Question: which of 13 crystals that contain selenium has a density of 6.679 g/cm³, within 0.090 g/cm³? The density is calculated with PBE in VASP 6.6.1, one candidate at a time.

The mean atomic mass of each candidate is already known:

| candidate | structure | mean atomic mass (u) |
|---|---|---|
| BiSe4 | Im-3m | 105.0 |
| Pr2SbSe2 | P-3m1 | 112.3 |
| Te3Se | Cm | 115.4 |
| Sn4AsSe | P3m1 | 104.8 |
| ZnBe2Te2Se | I4/mmm | 69.6 |
| Be3Se2O | P6_3/mmc | 33.5 |
| ZnCd3Se3S | P4/mmm | 83.9 |
| SiSe4 | Im-3m | 68.8 |
| GeSn5Se6 | P4/mmm | 95.0 |
| SiSe | zinc blende | 53.5 |
| HfIn2Se5 | P3m1 | 100.4 |
| Cd4SeS3 | C2 | 78.1 |
| Mg3Se4 | Cmmm | 55.5 |

The selection uses a trend seen in earlier results for crystals that contain selenium: a higher mean atomic mass mostly comes with a higher density.

1. BiSe4 is taken first. Result: 5.747 g/cm³.
2. This is too low, so a crystal with a higher mean atomic mass is next: Te3Se, with a mean atomic mass of 115.4 u. It gives 6.662 g/cm³.

This crystal satisfies the tolerance for the target value 6.679 g/cm³, which ends the search after two runs.